For ZrS2 (single layer), the aim is a mean nearest-neighbour distance of 2.5823 Å, within 0.0010 Å, and the quantity to be varied is the biaxial strain in its plane. The calculations were carried out at the r2SCAN level in VASP. Calculations are, however, available only at -1.5, -0.75, 0, +0.75 and +1.5 %, so the answer must be drawn from these settings alone.

Starting at 0 %, one obtains 2.5697 Å. It is known that stretching a crystal usually moves its atoms apart. As the result obtained so far is too low, the search moves accordingly to +0.75 %, where the value is 2.5759 Å. A linear estimate from the last two points places the target near +1.52 %, so the next run is at +1.5 %, the closest setting available. It gives 2.5821 Å. As this is within the tolerance of the target, the search is complete, having required three runs in all.